**The electron affinity of films with (110) faces: locating a target value**

The question to be answered is which of 9 films with (110) faces has an electron affinity of 1.439 eV, within 0.100 eV. The electron affinity is calculated for one candidate at a time with PBE in VASP.

For each candidate, the band gap has been calculated previously. These values are collected in the table.

| candidate | crystal structure | film | band gap (eV) |
|---|---|---|---|
| LiBO2(110) | I-42d | 8.9 Å | 5.50 |
| HgTe(110) | zinc blende | 7.1 Å | 0.70 |
| Cs2LiCl3(110) | Cmcm | 4.2 Å | 4.48 |
| Mg2ZnCdO4(110) | P4mm | 8.9 Å | 1.08 |
| ZnBeO2(110) | I-42d | 9.1 Å | 2.63 |
| SrCa2BiP(110) | P4/mmm | 12.3 Å | 0.19 |
| Si(110) | Ia-3 | 11.8 Å, H-capped | 0.17 |
| NaH(110) | rock salt | 8.5 Å | 2.62 |
| AlSb(110) | zinc blende | 13.1 Å | 0.70 |

The selection is guided by earlier results for films with (110) faces, in which a larger band gap mostly accompanies a smaller electron affinity.

1. A first calculation is made for HgTe(110), giving 4.270 eV.
2. The value lies above the target. A candidate with a larger band gap is therefore needed, and Cs2LiCl3(110), with 4.48 eV, is calculated, giving 1.407 eV.

This crystal is therefore the one sought, and the search is ended.